Among 9 crystals of space group P4/mmm, one with a maximum zone-centre phonon frequency without LO shift of 1737.1 cm⁻¹ is sought. The tolerance is 20.0 cm⁻¹. Calculations run one by one with Quantum ESPRESSO and PBEsol. Earlier calculations give the mean nearest-neighbour distance of each candidate. The table lists these values.

```
candidate,mean nearest-neighbour distance (Å)
AlPt,2.6577
CsRbIBr,3.6005
Rb2TaNbO6,2.1744
Al2CoRu,2.5198
Mg3BN3,1.7561
Al2CoCu,2.4739
Hf2CN,2.2757
Ti2RuMo,2.6612
FeNiO2,2.0781
```

This search draws on earlier results for crystals of space group P4/mmm. In those, the maximum zone-centre phonon frequency without LO shift was mostly lower when the mean nearest-neighbour distance was larger. The next candidate is chosen accordingly.

For Al2CoCu, the first candidate, the maximum zone-centre phonon frequency without LO shift is 365.2 cm⁻¹. The value is too low. The search moves to a smaller mean nearest-neighbour distance. For Mg3BN3, with 1.7561 Å, the result is 1744.3 cm⁻¹. The crystal matches the target within the tolerance. No further candidates are needed.